The task: find the thickness of a film with (110) faces that gives AlN (rock salt) a mean nearest-neighbour distance of 1.991 Å, within 0.004 Å. We calculate with PBEsol in Quantum ESPRESSO. Our data set gives results at 5.7, 11.5, 17.2 and 22.9 Å only.

We begin with 17.2 Å. This gives 1.984 Å. This is below the target. We do not yet know the direction, so a second run at 11.5 Å follows. It yields 1.963 Å. This moves away from the target. So the next run uses 22.9 Å, in the opposite direction. It yields 1.994 Å. This lies within the tolerance of the target, so the search ends.